## Adjusting the mean nearest-neighbour distance of NiPd (WC type) by biaxial strain in the (10-10) plane

We want to find the biaxial strain in the (10-10) plane at which the mean nearest-neighbour distance of NiPd (WC type) comes to 2.5560 Å, to within 0.0030 Å, and use AM05 calculations in VASP for this purpose. The calculations can only be run at the following settings: -1.5, -0.75, 0, +0.75 and +1.5 %.

Our first run is at 0 %. It gives 2.5870 Å. Our current result is too high. We know from physics that stretching a crystal usually moves its atoms apart. This points to −1.5 % as the next setting, and the calculation gives 2.5571 Å. With this value inside the tolerance, the search is complete after two runs.